### Which of the elemental crystals has the wanted shear modulus

This entry searches 12 elemental crystals for a shear modulus of 521.64 GPa, within 20.00 GPa. Each candidate is calculated in turn with r2SCAN in VASP.

The table lists the mean nearest-neighbour distance of each candidate, taken from earlier calculations.

```
candidate,structure,mean nearest-neighbour distance (Å)
Pb,fcc,3.53
C,P4_32_12,1.57
In,fcc,3.34
Ti,fcc,2.91
C,Ia-3,1.45
Ir,R-3m,2.71
Te,P3_221,2.83
Si,Ia-3,2.32
Co,bcc,2.42
Cd,I4/mmm,2.92
Te,R-3,2.84
Yb,fcc,3.81
```

Earlier data on elemental crystals link the mean nearest-neighbour distance to the shear modulus. A larger mean nearest-neighbour distance there mostly means a lower shear modulus. This directs the search.

Starting with Te (R-3) gives 10.31 GPa. This is too low. A crystal with a smaller mean nearest-neighbour distance is next: C (Ia-3), with 1.45 Å. It gives 535.21 GPa. The crystal meets the target. No further candidates are needed.